## Searching crystals of space group Pmm2 for a wanted minimum optical phonon frequency

The task: among 12 crystals of space group Pmm2, find one whose minimum optical phonon frequency is 95.2 cm⁻¹, within 2.0 cm⁻¹. We run PET-OMat-S in UPET for one crystal at a time.

We already know the bulk modulus of each candidate from earlier calculations:

```
candidate    bulk modulus (GPa)
Ti2Ta2Si3Ge                 142
GaInBiP                      44
TiNi3Ir3W                   255
Ti2TaVSi4                   130
Ta3NbSi4                    173
AlNi6Bi                     159
Ti3TaSi4                    145
TiTaMo2Si4                  173
AlGa5As3P3                   68
Ta2NbVN4                    329
Si5Ge2PbC4                  123
Ti2W2Si3Ge                  167
```

We can lean on earlier results for crystals of space group Pmm2. In those, crystals with a higher bulk modulus mostly had a higher minimum optical phonon frequency. The choice follows this trend. We begin with TiTaMo2Si4 and get 56.3 cm⁻¹. The result is too low. We move to a higher bulk modulus and take TiNi3Ir3W (255 GPa). It gives 95.3 cm⁻¹. This is the crystal we were looking for.